# Tuning the strain normal to the plane of MoP (NiAs type) by biaxial strain in the (0001) plane

The question is which biaxial strain in the (0001) plane gives MoP (NiAs type) a strain normal to the plane of -1.347 %, allowing a deviation of 0.100 %. I answer it with VASP, at the PBEsol level. For this question I am restricted to runs at -2, -1, +1 and +2 %.

The first run, at -2 %, gives 1.416 %. The value so far is too high. Since a crystal that is stretched in a plane usually gets thinner across it, I move to +1 %, which gives -0.740 %. A straight line through the last two runs reaches the target at about +1.8 %. The nearest setting available is +2 %, which gives -1.400 %. The result falls inside the tolerance, and I stop the search at this point.